Matching a prescribed electron affinity within films with (001) faces

Among 13 films with (001) faces, one with an electron affinity of 1.60 eV within 0.10 eV is sought. Candidates are calculated one after another using PBE in GPAW. Before these calculations, the structures had been relaxed using PBEsol.

Earlier calculations give the band gap of each candidate, as listed in the following table.

```
candidate,crystal structure,film,band gap (eV)
MgHfTiO5(001),C2/m,10.1 Å,1.702
PbSe(001),rock salt,12.2 Å,0.953
TeO2(001),P4_12_12,9.3 Å,2.341
BaLa2HfO6(001),–,"9 Å, La at the surface",2.889
GeTe(001),rock salt,4.3 Å,0.508
Li4NF(001),I4_1/a,7.4 Å,0.902
MgO(001),–,"8 Å, Mg at the surface",3.741
CsCNO(001),Pnma,11.2 Å,4.436
MgZnO2(001),–,"8 Å, Zn at the surface",1.379
YNbO4(001),P2/c,10.5 Å,3.502
SnS2(001),Fd-3m,10.3 Å,0.934
ZrO2(001),–,"8 Å, Zr at the surface",2.816
AgAsO2(001),C2,6.3 Å,2.241
```

Earlier results for films with (001) faces show that those with a larger band gap mostly have a smaller electron affinity. This trend guides the choice of candidates.

MgZnO2(001) is taken first and gives 3.60 eV.

A result above the target calls for a crystal with a larger band gap. The next candidate, YNbO4(001) (3.502 eV), gives 3.67 eV.

For YNbO4(001), the value departs from the target rather than approaching it. The band gap thus accounts for only part of the variation, and further candidates are needed. As the result exceeds the target, the next candidate has a larger band gap. This is CsCNO(001), at 4.436 eV, which gives 1.22 eV.

A result below the target calls for a crystal with a smaller band gap. The next candidate, MgO(001) (3.741 eV), gives 1.61 eV.

This crystal thus meets the target of 1.60 eV within the tolerance and ends the search after four runs.